**Tuning the band gap of PbS (Cmcm) by pressure**

The question is at which pressure the band gap of PbS (Cmcm) reaches 0.77 eV, within 0.01 eV. Calculations with rev-vdW-DF2 in VASP answer it. Runs are available only at 0, 2, 4, 6 and 8 GPa.

The first run, at 0 GPa, gives 1.05 eV.

The starting setting was the most extreme one available. Its value exceeded the target. Settings on the far side do not exist, so the search moved the other way. With 4 GPa, the value is 0.88 eV.

The last two runs, joined by a straight line, point to about 6.6 GPa. The next run is at 6 GPa, the nearest setting. It gives 0.82 eV.

A straight line through the last two results meets the target near 7.7 GPa. The run at 8 GPa gives 0.77 eV.

The search finished after four runs. The last result is within the tolerance.